Task: which of 16 crystals that contain cobalt has a density of states near the Fermi level of 0.93 states/eV per atom, within 0.04 states/eV per atom? We calculate the density of states near the Fermi level with WC in FLEUR MaX-R8.1, one candidate at a time. Structure relaxation was a separate step. It used another method, PBEsol.

We already know the mean atomic mass of all candidates. The table gives it.

```
candidate	structure	mean atomic mass (u)
FeCoPt	I4mm	103.3
Fe3Co	Cmmm	56.6
CoWSi	half-Heusler	90.3
CoNiCu2	Imm2	61.2
BeCo2Ge	Heusler	49.9
Co2PdPt	P2_1/m	104.8
TaAl2Co	P4/mmm	73.5
Co2NiSi3	P4/mmm	43.5
Co3Pd	Imm2	70.8
CoCu	C2	61.2
CoNi2Pd3	Amm2	82.6
ZrCo2Sn	Heusler	82.0
CoCu3	Pmm2	62.4
LaMn2Co3	P6/mmm	70.9
TiInFeCo	F-43m	69.4
Co3PtSi4	R3	60.5
```

Among crystals that contain cobalt, the density of states near the Fermi level is mostly higher where the mean atomic mass is higher. This is known from earlier results. We choose candidates with it in mind.

The first candidate is CoCu3. The calculation gives 0.84 states/eV per atom. This is too low. So we pick a crystal with a higher mean atomic mass: TiInFeCo, with 69.4 u. It gives 0.31 states/eV per atom. With TiInFeCo, we are further from the target than before. The rule of thumb is not exact, and the mean atomic mass is not the whole story. We continue. The next candidate, FeCoPt, has a higher mean atomic mass of 103.3 u, chosen because the last result was too low. Its result is 1.12 states/eV per atom. We draw a straight line through the last two results. It points to a mean atomic mass of about 95.3 u. The closest remaining crystal is CoWSi (90.3 u). Its result is 1.39 states/eV per atom. CoWSi gives a result further from the target. This contradicts the rule of thumb. Other things besides the mean atomic mass matter. We keep searching. As the value lies above the target, the search continued with Co3Pd, which has a lower mean atomic mass of 70.8 u and gives 0.90 states/eV per atom. With 0.90 states/eV per atom, Co3Pd meets the target. In total we made five runs.